### Identification of a crystal with a prescribed ionisation energy among films with (110) faces that contain nitrogen

An ionisation energy of 7.909 eV, within 0.070 eV, is sought among 10 films with (110) faces that contain nitrogen. For this purpose, the candidates are calculated individually with GPAW at the PBE0@PBE level. The geometries were not relaxed in these calculations but had been optimized earlier with PBE. The following table lists the band gap of the candidates as determined in earlier calculations.

```
candidate       crystal structure                    film  band gap (eV)
InAlN2(110)                 I-42d                   5.0 Å          2.405
GaN(110)              zinc blende                  11.3 Å          3.266
AlN(110)              zinc blende                   4.7 Å          3.530
LiSi2N3(110)                    –  9 Å, Li at the surface          5.671
Ca3BN3(110)                P4/mmm                  12.6 Å          2.404
GaInN2(110)                 I-42d                   3.4 Å          3.059
Al3PN2(110)                Cmc2_1                  15.1 Å          3.982
BN(110)               zinc blende                   7.7 Å          4.599
LiAgSi4N6(110)                  –  9 Å, Ag at the surface          4.005
LaNO4(110)               I4_1/amd                   5.0 Å          5.649
```

The choice of the next candidate was guided by earlier results for films with (110) faces that contain nitrogen, according to which the ionisation energy mostly rises with the band gap.

The first candidate is Al3PN2(110), for which an ionisation energy of 6.635 eV is obtained. Since the value is too low, the search moves to a larger band gap. For LaNO4(110), with 5.649 eV, 7.864 eV is obtained. This crystal is thus the one sought, and no further candidates were calculated. In total, two runs were made.